### Finding the biaxial strain in the (001) plane that gives CoCu3Pt3 (Imm2) a desired density

At which biaxial strain in the (001) plane does the density of CoCu3Pt3 (Imm2) come to 14.51 g/cm³, within 0.01 g/cm³? We settle this by calculations with SevenNet-l3i5 in SevenNet. Calculations are available only at the following settings: 0, +0.75, +1.5 and +2.25 %.

The first run, at 0 %, gives 14.69 g/cm³. The value so far is too high. Since stretching a crystal usually lowers its density, the next setting to try is +0.75 %, which gives 14.60 g/cm³. A linear estimate from the last two points puts the target near +1.50 %, so we run at +1.5 %, the closest setting, and obtain 14.50 g/cm³. The result lies within the tolerance of the target value, so no further runs are needed.